Target: an elastic constant C12 of 79.9 GPa, within 5.0 GPa, among 12 crystals that contain carbon. Candidates are computed one by one using PBEsol in the unnamed plane-wave code.

The table lists the volume per atom of each candidate, taken from earlier calculations.

| candidate | volume per atom (Å³) |
|---|---|
| Sc2AlC2 (I4/mmm) | 13.4 |
| Lu2C (R-3m) | 19.9 |
| Ti2TaNbC4 (P4/mmm) | 10.5 |
| VWC2 (R3m) | 11.9 |
| Ti3AlC2 (P6_3/mmc) | 12.4 |
| TaNbSi2C4 (P3m1) | 12.1 |
| TiSi8SnC10 (R3m) | 11.1 |
| ZrC (zinc blende) | 16.1 |
| Ta3VC2 (P3m1) | 12.9 |
| Nb2WCN2 (P-6m2) | 10.6 |
| NbVC (I-4m2) | 12.6 |
| MoSiC2 (R3m) | 11.5 |

For crystals that contain carbon, earlier results mostly pair a larger volume per atom with a lower elastic constant C12, and this guides the search.

1. For MoSiC2, the first candidate, the result is 156.4 GPa.
2. Above the target, hence Sc2AlC2 next, whose volume per atom of 13.4 Å³ is larger. Result: 82.0 GPa.

This lies close enough to the target of 79.9 GPa, which makes this crystal the answer.